# Which strain along [001] under uniaxial stress gives FeCoNi2 (Pmm2) the right transverse strain

So, for FeCoNi2 (Pmm2): which strain along [001] under uniaxial stress brings its transverse strain to -0.17 %, to within 0.03 %? We'll work it out with PBE, using Quantum ESPRESSO. We can only run it at -1, -0.5, +0.5 and +1 %, so those are the settings to pick from.

We start at -1 % and get 0.29 %. We know that a crystal that is stretched in one direction usually shrinks across it. With the current value too high, the sensible next step is +0.5 %, and that gives -0.15 %. So we're within the tolerance, and that ends the search.